Which of 12 crystals that contain magnesium has a linear thermal expansion coefficient at 300 K of 6.1 ×10⁻⁶/K, within 0.8 ×10⁻⁶/K? To find out, the linear thermal expansion coefficient at 300 K is calculated with PET-OMAD-S in UPET, one candidate at a time. For every candidate, the formation energy is known from previous calculations, as the following table shows.

| candidate | formation energy (eV/atom) |
|---|---|
| MgZn2S3 (P3m1) | −1.0122 |
| MgZnTe2 (P-4m2) | −0.5985 |
| Mg2ZnTe3 (I-4m2) | −0.6732 |
| MgHgS2 (P-4m2) | −0.7993 |
| Na4MgZn3As4 (I-42m) | −0.4572 |
| MgScAu2 (Heusler) | −0.7652 |
| YMg2B6 (R-3m) | −0.2657 |
| Mg5Cd (P-62m) | −0.0505 |
| Mg2Pb (antifluorite) | −0.1123 |
| Mg4Ag3AuSb4 (P-43m) | −0.2922 |
| MgZn3Se4 (Cm) | −0.7956 |
| Mg4Ag4BiSb3 (P-43m) | −0.2209 |

Earlier results for crystals that contain magnesium offer a useful guide: among them, a higher formation energy mostly goes with a larger linear thermal expansion coefficient at 300 K. That pattern shapes the choice of which candidate to try.

First in line is Mg4Ag4BiSb3, with a calculated linear thermal expansion coefficient at 300 K of 20.2 ×10⁻⁶/K. The value lies above the target. A lower formation energy is needed, and Mg2ZnTe3, with −0.6732 eV/atom, gives 6.1 ×10⁻⁶/K. That falls inside the tolerance, so this is the crystal the search set out to find.